# Search for a target minimum direct gap among crystals that contain sulfur

To identify which of 10 crystals that contain sulfur has a minimum direct gap of 2.4 eV within 0.1 eV, we compute the minimum direct gap of individual candidates sequentially with PBEsol in the unnamed code.

Earlier calculations provide the formation energy for every candidate, as summarised in the following table.

| candidate | formation energy (eV/atom) |
|---|---|
| Zn4TeSe2S (I-42m) | -0.62 |
| Bi4TeSO4 (Cmmm) | -0.97 |
| GeSnSeS (R3m) | -0.35 |
| Pb5TeSeS3 (R3m) | -0.51 |
| Cd6SeS5 (P-4m2) | -0.63 |
| Ga2TeS2 (I4_1md) | -0.57 |
| GaInAg2S4 (I-4) | -0.49 |
| NaInS2 (I-42d) | -0.87 |
| Lu4S5O (C2) | -2.23 |
| SnS2 (Fd-3m) | -0.44 |

Among crystals that contain sulfur, previous calculations indicate that a higher formation energy generally accompanies a smaller minimum direct gap, and the selection is made accordingly. We begin with Bi4TeSO4, for which the minimum direct gap comes out as 1.2 eV. The value lies below the target. The next candidate, Lu4S5O, has a lower formation energy of -2.23 eV/atom and gives 2.4 eV. Its result meets the target of 2.4 eV, so this is the crystal that was looked for.